## Tuning the mean nearest-neighbour distance of Al2Ru (CdI2 type) through the thickness of a film with (10-10) faces

The aim is to find the thickness of a film with (10-10) faces at which the mean nearest-neighbour distance of Al2Ru (CdI2 type) equals 2.4951 Å to within 0.0030 Å. I use PBEsol calculations carried out with the unnamed code. Calculations were feasible at 4.9, 9.9, 14.8 and 19.8 Å and at no other setting.

At 19.8 Å, the first calculation yields 2.5151 Å.

I began at an extreme of the setting range and obtained a value above the target. That left settings on one side only, and I continued with 9.9 Å, which yielded 2.4938 Å.

This is close enough to 2.4951 Å to meet the tolerance, and I stopped there.